Among 13 films that contain tellurium, one with an electron affinity of 3.01 eV within 0.04 eV is sought. rSCAN calculations in VASP treat one candidate at a time. Structures used here come from an earlier relaxation with PBEsol. Known band gap of the candidates, from earlier calculations:

```
candidate,crystal structure,film,band gap (eV)
Ge4SnTe3Se2(010),Cm,8.2 Å,0.739
Mg4TeS3(11-20),P3m1,8.3 Å,3.036
Ge5Te3S2(010),Cm,8.0 Å,0.880
HgPb3Te3Se(010),Amm2,18.2 Å,0.621
SnTe(001),rock salt,9.4 Å,0.258
Pb5Te2Se3(110),C2/m,8.3 Å,1.166
Sn2PbTe2Se(11-20),P3m1,8.8 Å,0.792
Ge2SnTe2Se(11-20),P3m1,4.2 Å,0.815
CdHgTeS(11-20),–,"8 Å, Te at the surface",1.750
CsInTe3(010),P2_1/c,19.9 Å,1.385
GeSnSb2Te3Se2(010),Cm,11.8 Å,0.685
Sb4Te3Se3(010),C2/m,4.2 Å,1.614
Hg3Te2Se(100),I-4m2,4.5 Å,1.233
```

In earlier results for films that contain tellurium, those whose band gap is larger mostly have a smaller electron affinity. The selection follows this rule, restricted to films that contain tellurium.

1. Starting with Pb5Te2Se3(110), the calculated electron affinity is 3.72 eV.
2. The next candidate, Mg4TeS3(11-20), has a larger band gap of 3.036 eV and gives 3.00 eV.

The search stops here, since this crystal meets the target. Total: two runs.